## Finding the strain along [11-20] under uniaxial stress that sets the density of Sc2Hf2InN5 (R-3m)

This search looks for the strain along [11-20] under uniaxial stress at which Sc2Hf2InN5 (R-3m) has a density of 7.75 g/cm³, within 0.01 g/cm³. Each run uses MACE-MPA-0 in MACE 0.3.16. Runs are available only at -2, -1, 0, +1 and +2 %.

Starting at +2 %, the calculation gives 7.67 g/cm³.
So far the result is too low. Because stretching a crystal usually lowers its density, the search moved to +1 %. That run gave 7.71 g/cm³.
A straight line through the last two runs reaches the target at about 0.0 %. The nearest available setting is 0 %. It gives 7.76 g/cm³.
This is within the tolerance of the target, so the search stops.